**The biaxial strain in the (010) plane needed for a given volume per atom of In4As3N (Pmm2)**

For In4As3N (Pmm2), the task is to find the biaxial strain in the (010) plane at which the volume per atom comes to 24.01 Å³, give or take 0.06 Å³. The runs were done with LDA in VASP. Since the calculations can only be done at -2, -1, 0, +1 and +2 %, the question really comes down to which of these settings gets closest.

I started at 0 %, which gives 23.74 Å³. The current result is too low, and stretching a crystal usually gives it more volume. Putting those two together, the next setting to try was +1 %. It gave 24.05 Å³. This result is within the tolerance, which ends the search. To hit 24.01 Å³ exactly, interpolation between the runs suggests a setting near +0.87 %.